Which of 12 crystals of space group Pmma has a Young's modulus of 214.51 GPa, within 9.00 GPa? To find out, we run PET-OMat-S calculations in UPET 0.3.1, one candidate per run.

The table below lists the volume per atom of each candidate, known from earlier calculations.

```
candidate	volume per atom (Å³)
SrCa	48.28
MnCo2Ni	10.97
SiGe	21.95
Ni3PdSiGe	12.55
FeCoNi2	10.98
RhIrW2	15.06
CoAuSn2	20.25
Fe3Co	11.50
FeNi2Au	12.98
CoNiP2	12.21
Pt2SiGe	15.75
NbVW2Si4Ge4	14.65
```

Going by earlier results for crystals of space group Pmma, those whose volume per atom is larger mostly have a Young's modulus that is lower. That steers the next pick.

We start with Pt2SiGe, whose Young's modulus comes out as 127.89 GPa.

Below the target. Next is MnCo2Ni, whose volume per atom is smaller at 10.97 Å³, giving 209.48 GPa.

Here we have it: this crystal is the one we wanted.